**Matching a wanted formation energy within crystals that contain germanium**

We search 14 crystals that contain germanium for a formation energy of 0.4379 eV/atom, allowing 0.1000 eV/atom. The formation energy of each candidate is computed separately with PBE in Quantum ESPRESSO 7.5. Known values of the volume per atom, from earlier calculations, are as follows:

| candidate | volume per atom (Å³) |
|---|---|
| Ge4TeSe3 (R3m) | 25.05 |
| SiGeCO6 (P2) | 12.50 |
| SiGePbC (R3m) | 20.56 |
| Co3PdSi3Ge (R3) | 12.14 |
| WMoSi2Ge2 (Amm2) | 14.48 |
| Si2GeC (Pmm2) | 15.80 |
| Sc2Ge2O7 (C2/m) | 12.84 |
| GeSnO4 (P2_1/c) | 11.12 |
| Ca2Hg3Ge (R-3m) | 25.27 |
| Si10GeSn (Cm) | 21.76 |
| NbGeSnC (Pmm2) | 20.79 |
| ZrTiGe2O6 (Fm-3m) | 12.82 |
| TiGeO4 (I4_1md) | 10.24 |
| Y2SiGeO7 (Pm) | 13.67 |

In earlier results for crystals that contain germanium, the volume per atom and the formation energy mostly rose together, with a larger volume per atom matching a higher formation energy. This informs which candidate comes next.

The calculation for GeSnO4, the first candidate, yields a formation energy of -1.5467 eV/atom. The value is short of the target, so we pick SiGePbC, whose volume per atom is larger at 20.56 Å³. The calculation gives 0.5826 eV/atom. Too high. The next choice is Si2GeC, whose volume per atom of 15.80 Å³ is smaller, and its result is 0.3731 eV/atom. The target is met by Si2GeC, at 0.3731 eV/atom.